## Selection of crystals that contain indium with a given shear modulus

Using MACE-MPA-0 in MACE, the shear modulus of 10 crystals that contain indium is calculated one candidate at a time until one lies within 3 GPa of 67 GPa.

Values of the formation energy for all candidates were available from earlier calculations and are collected below.

```
candidate          formation energy (eV/atom)
GaIn2As2P (P3m1)                        -0.26
Ga2In3As2P3 (R3m)                       -0.26
Al2In5As5P2 (R3m)                       -0.29
GaInBi2S6 (P-6m2)                       -0.39
AlGaIn2Sb4 (Amm2)                       -0.14
YInSiGeO7 (P1)                          -2.58
InCo2 (C2/m)                             0.21
InTlTe2 (I4/mcm)                        -0.40
Sc2Al3In3O12 (R3)                       -2.68
AlGaIn2O6 (P-6m2)                       -2.15
```

For crystals that contain indium, earlier results indicate that the shear modulus is mostly lower where the formation energy is higher. The choice of candidates follows this. Starting with Sc2Al3In3O12, the result is 82 GPa. Being above the target, this calls for a higher formation energy. AlGaIn2O6, at -2.15 eV/atom, gives 77 GPa. The result exceeds the target. The next candidate therefore has a higher formation energy: InTlTe2 (-0.40 eV/atom), which gives 10 GPa. After three runs, the search was closed without finding the sought crystal. The results indicate that a match requires formation energy from -2.15 eV/atom to -0.40 eV/atom. None of the candidates not yet computed lies within these bounds. The best result was 77 GPa, obtained for AlGaIn2O6.